This search looks for the biaxial strain in the (0001) plane at which the volume per atom of Zn3SeS2 (P3m1) equals 20.1 Å³ within 0.1 Å³. Each run is a PBE+D3(BJ) calculation in SIESTA. Runs are possible at -4.5, -3, -1.5 and 0 %, and at no settings outside this list.

At -4.5 %, the first calculation yields 19.7 Å³.

At this point the result was too low. It is known that stretching a crystal usually gives it more volume, so the next run used -3 % and gave 20.1 Å³.

The value is within the tolerance, which completes the search in two runs.